# Among films that contain silicon, a crystal with the wanted ionisation energy

Among 10 films that contain silicon, the aim is to find a crystal with an ionisation energy of 4.87 eV, within 0.20 eV. The calculations use PBE in VASP and treat one candidate at a time.

Values of the band gap for all candidates come from earlier calculations and are shown here.

| candidate | crystal structure | film | band gap (eV) |
|---|---|---|---|
| Si2C(100) | Imm2 | 9.7 Å | 0.526 |
| ZnSiO3(100) | C2/m | 19.9 Å | 1.416 |
| SiGe2Sn(001) | C2/m | 14.2 Å, H-capped | 0.419 |
| Si2P2O(010) | Cmc2_1 | 6.4 Å | 1.059 |
| SnSiO4(100) | P2_1 | 9.3 Å | 2.482 |
| SiCO4(010) | – | 8 Å, O at the surface | 5.574 |
| SiGeO4(110) | I4_1md | 8.7 Å | 2.789 |
| HfSiO4(001) | I4_1/a | 7.9 Å | 4.572 |
| Si3GeSn2(100) | Imm2 | 8.3 Å, H-capped | 0.739 |
| SiSnC2(11-20) | P3m1 | 8.4 Å | 0.305 |

In earlier results for films that contain silicon, a higher ionisation energy is mostly found together with a larger band gap. This helps in picking the next candidate. Starting with SnSiO4(100), the calculation gives 8.12 eV. The result lies above the target. The next candidate therefore has a smaller band gap: SiSnC2(11-20), at 0.305 eV, which gives 4.82 eV. With this, the search has found the crystal it was looking for after two runs.